Using MACE-MPA-0 in MACE 0.3.16, we calculate the lattice parameter c of Zn2TeSe (P3m1) at several values of the pressure until it reaches 6.646 Å, within 0.010 Å. Calculations are available only at 0, 2, 4, 6 and 8 GPa, so the answer has to be chosen from among these settings.

A first calculation at 0 GPa yields 6.900 Å. We know that pressure usually shortens the lattice parameters. With the value so far too high, this tells us to continue with 2 GPa, and that run yields 6.816 Å.

On a straight line through the last two points, the target lies at about 6.0 GPa. The closest setting we can use is 6 GPa, and there the result is 6.690 Å. Drawing a straight line through the last two results, we expect the target near 7.4 GPa. We therefore run at 8 GPa, the closest available setting, and obtain 6.643 Å. This meets the target of 6.646 Å within the tolerance, which ends the search.